For CS2 (Pnma), we seek the pressure at which the density equals 1.82 g/cm³ within 0.02 g/cm³, using HSE06+D3 calculations in VASP. For reference, the available settings are 0, 0.5, 1, 1.5 and 2 GPa, and no others.

We begin at 0 GPa, which gives 1.41 g/cm³. The current value is too low. From physics, pressure raises the density, so the search steps to 1 GPa. This gives 1.67 g/cm³.

A straight line through the last two runs reaches the target at about 1.58 GPa. The nearest available setting is 1.5 GPa, which gives 1.76 g/cm³. From the last two runs, a linear estimate gives roughly 1.83 GPa. The next run is at 2 GPa, the nearest available setting, with a result of 1.83 g/cm³. With 1.83 g/cm³ at 2 GPa, the target is met.